# Search among crystals of two elements for a specified elastic constant C11

Which of 9 crystals of two elements has an elastic constant C11 of 229.31 GPa within 9.00 GPa? To answer this, candidates were calculated one after another using PET-OMat-S as implemented in UPET.

The volume per atom of each candidate, as known from earlier calculations, is listed in the table below.

| candidate | volume per atom (Å³) |
|---|---|
| NbSi2 (P6_422) | 14.8 |
| MnCo3 (Cu3Au type) | 10.3 |
| ZnNi (P4/mmm) | 12.0 |
| La3In (Cu3Au type) | 32.6 |
| TiFe3 (P4/mmm) | 12.2 |
| LaMg (CsCl type) | 31.3 |
| Zr3N4 (Fd-3m) | 13.7 |
| MgPd3 (Cu3Au type) | 15.6 |
| La3Ni2 (R-3) | 25.5 |

The choice of the next candidate draws on earlier results for crystals of two elements, in which a larger volume per atom was mostly accompanied by a lower elastic constant C11.

The calculation for LaMg, the first candidate, gives 38.18 GPa. The result is under the target, so we moved to MgPd3, a crystal with a smaller volume per atom (15.6 Å³). Its value is 139.03 GPa. The value lies below the target. The next candidate, MnCo3, has a smaller volume per atom of 10.3 Å³ and yields 225.28 GPa. Its value matches the target of 229.31 GPa within the tolerance, so this is the crystal being looked for.